### Finding a crystal with a given change in volume per atom among silicon-doped crystals that contain germanium

Among 13 silicon-doped crystals that contain germanium, we looked for one with a change in volume per atom of -0.580 %, allowing 0.100 %, and evaluated the candidates one by one with MACE-MPA-0 in MACE.

The table below lists the distance to the site's neighbours of each candidate, as known from earlier calculations.

| candidate | crystal structure | defect | mean distance to neighbours (Å) |
|---|---|---|---|
| Cr3Ge2 | P-6m2 | Si-doped, cell of 30 atoms | 2.339 |
| GeSnO4 | Cmmm | Si-doped, cell of 24 atoms | 1.846 |
| PdGe | Pnma | Si-doped, cell of 32 atoms | 2.619 |
| MgGeN2 | Pna2_1 | Si-doped, cell of 32 atoms | 2.371 |
| ZrHfGe2O8 | I-4 | Si-doped, cell of 24 atoms | 1.683 |
| Li2GePbS4 | I-42m | Si-doped, cell of 32 atoms | 2.144 |
| CuIrGeS4 | Imma | Si-doped, cell of 28 atoms | 2.365 |
| ZrGeO4 | I4_1/a | Si-doped, cell of 24 atoms | 1.682 |
| Al3Pd4Ge | R3 | Si-doped, cell of 32 atoms | 2.789 |
| Ge3N4 | P31c | Si-doped, cell of 28 atoms | 2.363 |
| Mg2GeSnO6 | R3 | Si-doped, cell of 40 atoms | 1.854 |
| MgZnGe2O6 | R3 | Si-doped, cell of 40 atoms | 1.829 |
| CoMoGe | P-62m | Si-doped, cell of 27 atoms | 2.462 |

For silicon-doped crystals that contain germanium, earlier results show a larger change in volume per atom mostly where the distance to the site's neighbours is larger, so this trend guides the search. The search began with Si-doped CuIrGeS4, with a result of -1.261 %. The value is below the target, and the next candidate therefore has a larger distance to the site's neighbours. For Si-doped CoMoGe, with 2.462 Å, the result is -0.728 %. Too low, so a larger distance to the site's neighbours was needed next. Si-doped PdGe, with a distance to the site's neighbours of 2.619 Å, yields -0.711 %. Since the result is too low, we chose Si-doped Al3Pd4Ge, whose distance to the site's neighbours is larger at 2.789 Å, and obtained -0.634 %. The target, -0.580 %, is thus matched within the tolerance, and the search ends with this crystal after four runs.